### Selection by ionisation energy within a set of films that contain arsenic

To determine which of 12 films that contain arsenic has an ionisation energy of 5.797 eV (tolerance 0.040 eV), successive LDA calculations were performed in GPAW, one candidate at a time. Prior to these calculations, all structures were relaxed with r2SCAN. Prior calculations have established the band gap of all the candidates, and we summarise them as follows.

```
candidate          crystal structure    film  band gap (eV)
KSnAs(10-10)                  P6_3mc   3.6 Å           0.67
Al3BiSbAs(11-20)                P3m1   8.6 Å           0.78
AlIn2As3(010)                   Imm2  12.6 Å           0.75
AlGaAsP(11-20)                  P3m1   9.8 Å           1.37
Al2AsP(11-20)                    R3m   3.9 Å           2.11
AlGa2SbAs2(11-20)               P3m1   8.2 Å           0.87
Al4Sb2AsP(010)                    Cm   8.3 Å           0.97
Ga3Sb2As(100)                  I-4m2   4.2 Å           0.72
MgBe2As2(11-20)                P-3m1  15.1 Å           0.76
Ga3AlAs4(11-20)                 P3m1   4.0 Å           1.82
AlAs(001)                       Pa-3   3.5 Å           1.84
AlGa4As5(11-20)                  R3m   6.0 Å           0.31
```

The selection relied on a trend seen in earlier results for films that contain arsenic, in which a larger band gap usually accompanies a higher ionisation energy. The search started with Al3BiSbAs(11-20), yielding 4.836 eV. With the result below the target, the search moved to AlAs(001), whose band gap is larger at 1.84 eV, and obtained 5.809 eV. As the value lies within the tolerance, this is the crystal sought, found after two runs.